For AlN (wurtzite), the Debye temperature should reach 992 K, within 30 K. The share of Al replaced by B needed is found with PBEsol in VASP 6.6.1. Calculations are available only at 0, 16.7, 66.7, 83.3 and 100 %.

A first run at 83.3 % yields 1560 K.

A second run is needed to find the direction, as the value is too high. At 16.7 % it gives 991 K. This is within the tolerance, so the search ends after two runs.